Calculations with PBEsol in VASP are used to find the pressure at which the mean nearest-neighbour distance of LaYO3 (P3m1) comes to 2.2703 Å, within 0.0030 Å. For this question the available settings are 0, 5, 10 and 20 GPa. No other values can be computed.

The search starts at 0 GPa, with a result of 2.3082 Å.
Here the value is too high, and pressure usually brings the atoms closer together. This points to 5 GPa as the next setting, which yields 2.2881 Å.
Drawing a straight line through the two latest points puts the target at roughly 9.4 GPa. At 10 GPa, the nearest available setting, the result is 2.2697 Å.
This meets the target of 2.2703 Å within the tolerance, and no further runs are needed.